We next determine the thickness of a film with (100) faces that gives MoP2 (C2/m) a density of states near the Fermi level of 0.39 states/eV per atom, within 0.01 states/eV per atom, through a series of PBEsol calculations in Quantum ESPRESSO. Runs are available at 3.7, 7.4, 11.1 and 14.7 Å and at no other settings.

Beginning at 3.7 Å, we find 0.57 states/eV per atom. Because the first run was already at a limit of the range and came out too high, the remaining choices all fall on one side. 7.4 Å was next in line and produced 0.43 states/eV per atom.

The last step went the right way but not far enough, so we continued to 11.1 Å. This gives 0.38 states/eV per atom. That result lies within the tolerance, and no further runs were needed. The search took three runs in total.